The aim is to locate the share of Te replaced by S for which MgTe (wurtzite) has a bulk modulus of 52.43 GPa, accurate to 1.00 GPa, and VASP 6.6.1 calculations at the r2SCAN level serve this purpose. Calculations are available only at 0, 25, 50, 75 and 100 %, so the answer has to be drawn from these settings.

At 50 %, the initial calculation yields 45.56 GPa. The first value undershoots, and to learn which way to proceed a run at 0 % is added, which gives 37.87 GPa. On a linear estimate the target lies at about 95 %, and at 100 %, the nearest setting available, one obtains 60.89 GPa. Since the results at 50 % and 100 % bracket the target, 75 %, lying between them, is tried next and yields 52.39 GPa. This meets the target: at 75 % the result is 52.39 GPa, reached after four runs.